Goal: the pressure at which the minimum direct gap of Ba2SrO3 (P-3m1) reaches 3.745 eV, within 0.007 eV. Calculations with G0W0@PBE in VASP answer this. Structures come from an earlier relaxation with PBE. Calculations can be run at 0, 1, 2 and 3 GPa and at no other settings.

The first result, at 2 GPa, is 3.725 eV. The value is too low, but a single run cannot tell which way to move. At 0 GPa we get 3.795 eV. By a straight line through the last two points, the target lies near 1.4 GPa. At 1 GPa, the closest available, the result is 3.760 eV. Neither 1 GPa nor 2 GPa, adjacent among the available settings, comes within tolerance of the target, although 3.745 eV lies between their results. The nearer one is 1 GPa (3.760 eV). Interpolating linearly, the target would be reached at about 1.4 GPa.